### Elastic constant C11 across crystals of space group R-3m: search for a target value

The task was to identify, among 12 crystals of space group R-3m, a crystal with an elastic constant C11 of 164 GPa ± 10 GPa. I calculated candidates one by one using PET-OMat-S in UPET. Earlier calculations provide the mean nearest-neighbour distance for all candidates. I list them here.

| candidate | mean nearest-neighbour distance (Å) |
|---|---|
| Sn8Te4SeS3 | 3.02 |
| FeNiAs4 | 2.48 |
| MnIn2FeCu4 | 2.64 |
| Al2Co2Ag | 2.53 |
| Fe5Co3Pt2 | 2.45 |
| Y4MgScRh2 | 3.08 |
| NiRu3Si8 | 2.42 |
| K4PbP2 | 3.09 |
| Cu4Ru | 2.56 |
| KLi6Sc | 3.00 |
| Y4InAgHg2 | 3.18 |
| Hf2PN | 2.38 |

Earlier results for crystals of space group R-3m link the two properties: a larger mean nearest-neighbour distance mostly means a lower elastic constant C11. I pick the candidate accordingly.

Starting candidate: Y4MgScRh2, result 88 GPa.

The result is below the target. Next came KLi6Sc, with a smaller mean nearest-neighbour distance of 3.00 Å, which gave 19 GPa.

Contrary to the rule of thumb, KLi6Sc lies further from the target. The mean nearest-neighbour distance is evidently not all that counts, and I went on with further candidates. To bring the value up, I picked Cu4Ru, with a smaller mean nearest-neighbour distance (2.56 Å), and got 280 GPa.

Since the value exceeds the target, I took MnIn2FeCu4, whose mean nearest-neighbour distance is larger at 2.64 Å. The result was 166 GPa.

This is the crystal the search was meant to find, and no further candidates need checking.